Among 15 crystals that contain europium, we look for an elastic constant C44 of 59.87 GPa, within 2.00 GPa. The elastic constant C44 of each candidate is calculated in turn, with MACE-MPA-0 in MACE.

Before starting, it helps to look at what is already known. The volume per atom of each candidate has been calculated before and is given below.

| candidate | structure | volume per atom (Å³) |
|---|---|---|
| Eu2TeS | P4/mmm | 30.5 |
| BaEuTi2O6 | P4/mmm | 12.7 |
| EuZrSO2 | P4/mmm | 18.0 |
| EuTe | rock salt | 34.7 |
| EuZnS2 | R-3m | 21.0 |
| NaEuGa6 | P4/mmm | 20.6 |
| Eu3CoO4 | Pm-3m | 14.9 |
| SrEuTeSe | R3m | 33.1 |
| EuPdRuAs2 | P4/nmm | 19.3 |
| Eu2ZrTiO6 | P4/mmm | 13.6 |
| EuSnSO2 | P4/mmm | 17.2 |
| EuO | rock salt | 16.4 |
| EuSnN2 | P3m1 | 17.9 |
| LaEuO3 | P3m1 | 15.9 |
| Eu2ZnAl3 | R-3m | 21.7 |

Among crystals that contain europium, a larger volume per atom has mostly gone with a lower elastic constant C44 in earlier results. This tells us where to look first. For EuZnS2, our first candidate, the calculation gives 24.25 GPa. The result is below the target, so the next candidate should have a smaller volume per atom. We take BaEuTi2O6, whose volume per atom is 12.7 Å³, and get 90.96 GPa. The linear estimate gives a volume per atom of about 16.6 Å³. The nearest candidate left is EuO, whose volume per atom is 16.4 Å³, and its result is 59.99 GPa. This result agrees with 59.87 GPa within the tolerance, and the search ends with this crystal after three runs.